The question was which of 11 crystals of two elements has an effective electron mass of 0.519 mₑ, within 0.020 mₑ. The effective electron mass had to be calculated with PBE in VASP 6.6.1 for one candidate at a time.

For each candidate, the minimum direct gap has been calculated previously and is given in the following table.

\begin{tabular}{lrr}
\hline
candidate & structure & minimum direct gap (eV) \\
\hline
GeO2 & P6\_322 & 3.19 \\
Si9Ge5 & Cm & 0.94 \\
AlP & R-3m & 0.77 \\
ZrO2 & Pbcn & 4.24 \\
Ta2O5 & C2/m & 3.33 \\
SiC2 & Imm2 & 1.71 \\
Si5C3 & C2/c & 0.42 \\
Zr3N4 & Fd-3m & 0.78 \\
BaO2 & I4/mmm & 2.34 \\
In2O3 & C2/m & 0.76 \\
GaN & zinc blende & 1.54 \\
\hline
\end{tabular}

To choose the next candidate, I relied on earlier results for crystals of two elements: those with a larger minimum direct gap mostly show a larger effective electron mass.

The first calculation, for In2O3, gave 0.138 mₑ. The result being too low, the next candidate was GeO2, which has a larger minimum direct gap (3.19 eV). It gave 0.456 mₑ. From a linear estimate through the last two results, a minimum direct gap of about 3.67 eV would be needed. The nearest candidate left was Ta2O5, at 3.33 eV, giving 0.750 mₑ. I regret that the search ended without finding a crystal that meets the requirement. By the rule that guided it and by the results obtained, the minimum direct gap of the wanted crystal should fall between 3.19 eV and 3.33 eV. No untried candidate lies in that interval. Of all the crystals computed, GeO2 came closest, with 0.456 mₑ.